### A search for a target lattice parameter a of Cs2TlNiF6 (Fm-3m) by adjusting the pressure

The question here is which pressure brings the lattice parameter a of Cs2TlNiF6 (Fm-3m) to 8.3671 Å within 0.0200 Å. It is answered with LDA calculations in VASP. At settings other than 0, 5, 10 and 15 GPa, no runs could be done.

The first run, at 0 GPa, gives 8.7066 Å. Up to this point the value was too high. It is known that pressure usually shortens the lattice parameters, so the search moved to 10 GPa and obtained 8.3684 Å. This is within the tolerance, so the search ended after two runs.